Sought is the pressure at which Ga4InP5 (R3m) has a lattice parameter c of 48.5703 Å, within 0.0200 Å. Calculations with PBE in CP2K are used. Results can be obtained at 0, 0.5, 1 and 1.5 GPa and at no intermediate or additional settings.

The first run, at 0 GPa, gives 48.7675 Å. It is known that pressure usually shortens the lattice parameters. With the current value too high, 1 GPa was therefore chosen next, and 48.5571 Å was obtained. Since the target is reached within the tolerance, the search is complete.